We searched 10 crystals of space group Cmcm that contain nickel for one with a mean nearest-neighbour distance of 2.54 Å, within 0.03 Å, calculating the mean nearest-neighbour distance of each candidate in turn with PBEsol in Quantum ESPRESSO.

The mean atomic mass of each candidate was already known and is listed below.

```
candidate  mean atomic mass (u)
NiB                       34.75
Hf3Ni2Si3                 92.14
NiCN2                     24.68
Fe2CoNi                   57.33
HfNi                     118.59
NaNiF3                    27.74
Al2Ni                     37.55
LaMg2Ni                   61.55
ZrNi                      74.96
LaNiSi2                   63.44
```

Among crystals of space group Cmcm that contain nickel, earlier results indicated that the mean nearest-neighbour distance was mostly larger where the mean atomic mass was higher. The search was guided by this. The first candidate was Fe2CoNi, whose mean nearest-neighbour distance came out at 2.39 Å. The value fell short of the target, so the search turned to a crystal with a higher mean atomic mass, LaNiSi2 at 63.44 u. The result was 2.52 Å. This crystal met the requirement, and no further candidates were checked.